### Selecting from crystals of space group P4/nmm that contain tungsten by shear modulus

Using VASP 6.6.1 with PBEsol, candidates from 9 crystals of space group P4/nmm that contain tungsten are calculated one by one until one has a shear modulus of 70 GPa within 3 GPa.

Each candidate's formation energy, known from earlier calculations, is shown in the table.

```
candidate  formation energy (eV/atom)
CuW                            0.3500
WSiGe                         −0.2297
NbWC                          −0.4003
TaWN                          −0.8529
TiCuW                         −0.1308
WO3                           −2.2074
WMo                           −0.0072
TiWN                          −0.4092
WSiAs                         −0.1437
```

The choice is guided by earlier results for crystals of space group P4/nmm that contain tungsten: where the formation energy is higher, the shear modulus is mostly lower. A first calculation, for NbWC, returns 159 GPa. That is too high, so a crystal with a higher formation energy is next: CuW, whose formation energy is 0.3500 eV/atom. It gives 70 GPa. This crystal is the one sought, matching 70 GPa. The search ends after two runs.